Question: what biaxial strain in the (001) plane gives NiSi (Pnma) a strain normal to the plane of 2.6 %, within 0.3 %? The runs below use MACE-MPA-0 as implemented in MACE. Available settings: -2.4, -1.2, +1.2 and +2.4 %. Calculations at other settings are not possible.

The first run, at -1.2 %, gives 1.3 %.

Result so far: too low. It is known that a crystal that is stretched in a plane usually gets thinner across it, which points to -2.4 %. That run gives 2.7 %.

The value is close enough to 2.6 %, so I end the search after two runs.